Tuning the energy above the undeformed crystal of WSe2 (P6_3/mmc): a search over uniaxial strain along x

The aim is to find the uniaxial strain along x at which the energy above the undeformed crystal of WSe2 (P6_3/mmc) reaches 13 meV/atom, to within 1 meV/atom. This is determined from calculations with PBEsol in the unnamed code. The settings open to calculation are limited to -3, -2.4, -1.8 and -1.2 %.

The search begins at -2.4 %, which gives 8 meV/atom. At this stage the result is too low. It is known that the energy rises as the crystal is deformed further, so the search moved to -3 %, which gave 13 meV/atom. As this is within the tolerance around the target, the search ends.